Question: which strain along [010] under uniaxial stress brings the band gap of Ga2O3 (C2/m) to 2.177 eV, within 0.006 eV? Method: PBEsol in VASP 6.6.1. The settings that can be computed are 0, +1, +2 and +3 %.

The search starts at 0 %. The result there is 2.207 eV. The search began at the end of the range. That first value was too high. So the remaining settings all lie on one side. Next comes +2 %, which gives 2.139 eV. A straight line through the last two runs reaches the target at about +0.9 %. The nearest available setting is +1 %. It gives 2.178 eV. This is within the tolerance of the target. The search ends.